We look for the strain along [010] under uniaxial stress that brings the volume per atom of CoAgAu2Sn4 (P2/m) to 21.875 Å³ within 0.005 Å³, using MACE-MPA-0 in MACE 0.3.16. Runs are possible at -1, -0.5, 0, +0.5 and +1 %, and at no other setting.

We begin with +1 %. The result is 21.981 Å³. We know that stretching a crystal usually gives it more volume. With the current value too high, this points to +0.5 %, which yields 21.953 Å³. The linear estimate from the last two runs points to about -0.89 %. We run at -1 %, the closest available setting, and obtain 21.872 Å³. That is close enough to the target 21.875 Å³, and the search ends. It takes three runs in total.